Our question concerns MgCdS2 (R3m): which biaxial strain in the (0001) plane yields an in-plane stress of −0.9 GPa within 0.2 GPa? We proceed by running PET-OMat-S calculations in UPET 0.3.1. Since calculations could be done at -2, -1, +1 and +2 % only, the question must be answered among these values.

We begin at +2 % and obtain 1.9 GPa. With the value too high, the relevant fact is that more stretching needs more tensile stress. Accordingly the next run uses −1 %, giving −0.9 GPa. We stop here, since −0.9 GPa at −1 % lies within the tolerance. This took two runs.